## Finding a crystal with a given minimum direct gap among crystals that contain nitrogen

We are looking for a minimum direct gap of 2.163 eV, within 0.200 eV, among 12 crystals that contain nitrogen. The minimum direct gap is calculated for one crystal at a time, with GLLB-SC in GPAW. The atomic positions and cell shapes were taken from a relaxation with r2SCAN.

Each candidate's mean atomic mass is known in advance and listed here.

```
candidate,mean atomic mass (u)
Ba3Si6N2O12 (P-3),34.8
Hf3N4 (I-43d),84.5
ZnGeN2 (R-3m),41.5
YScInN3 (I4mm),48.5
InAlN2 (I-42d),42.5
CuSi2N3 (Cmc2_1),27.0
Mg2HgC3N6 (C2/m),30.8
SiGe5N8 (Pm),35.9
GaAlN2 (I-42d),31.2
InAlN2 (Pna2_1),42.5
Sc2AlInN4 (C2/m),36.0
AlBN2 (Pmc2_1),16.5
```

For crystals that contain nitrogen, earlier results show the mean atomic mass and the minimum direct gap mostly moving in opposite directions, so a higher mean atomic mass suggests a smaller minimum direct gap. That guides our choice.

1. The first candidate is InAlN2 (I-42d). Its minimum direct gap comes out as 2.618 eV.
2. That's above the target. Next is YScInN3, whose mean atomic mass is higher at 48.5 u, and it gives 2.274 eV.

This crystal meets the target, and we have found it after two runs.